At what biaxial strain in the (100) plane does Zn3WN4 (Pmn2_1) reach a density of 7.180 g/cm³, to within 0.010 g/cm³? Calculations with PET-OMat-S in UPET 0.3.1 can settle this. The settings available are -3.6, -2.4, -1.2 and 0 %. No other values can be run.

I started at -1.2 %, which gives 7.278 g/cm³. The value so far is too high. Since stretching a crystal usually lowers its density, the next setting to try is 0 %, and that gives 7.179 g/cm³. That is within the tolerance, so the search stops here.